The workflow calculates the basal-plane Drude plasma energy of 15 crystals of three elements, one at a time. It stops when a result lies within 0.200 eV of 2.873 eV. The calculations use PBE in GPAW.

For each candidate, the Fermi velocity is already known from earlier calculations. The table shows these values.

| candidate | structure | mean Fermi velocity (×10⁵ m/s) |
|---|---|---|
| TiCrC | R3m | 2.291 |
| TaNbC2 | P4/mmm | 8.487 |
| TaNbGe2 | R-3m | 4.504 |
| ZrWSi2 | P-6m2 | 3.948 |
| AlCuPt2 | P4/mmm | 5.897 |
| ZrWC2 | P-6m2 | 4.864 |
| TaMoC2 | P-3m1 | 3.793 |
| TaWGe | P3m1 | 4.497 |
| NbAlC2 | R-3m | 6.760 |
| TiCrC | P3m1 | 1.754 |
| ZrMoSi2 | R-3m | 3.199 |
| AlPtIr | P3m1 | 7.019 |
| ZrWGe | P3m1 | 3.581 |
| AlCoPt | P3m1 | 2.887 |
| TiWC | P3m1 | 2.187 |

For crystals of three elements, earlier results show a trend. Where the Fermi velocity is higher, the basal-plane Drude plasma energy is mostly higher. The choice of candidates follows this trend.

1. Candidate one is TiCrC (R3m). It yields 3.390 eV.
2. The value is too high. TiCrC (P3m1) is calculated next, because its Fermi velocity of 1.754 ×10⁵ m/s is lower. The result is 2.898 eV.

This crystal is the one that was looked for. The search ends here.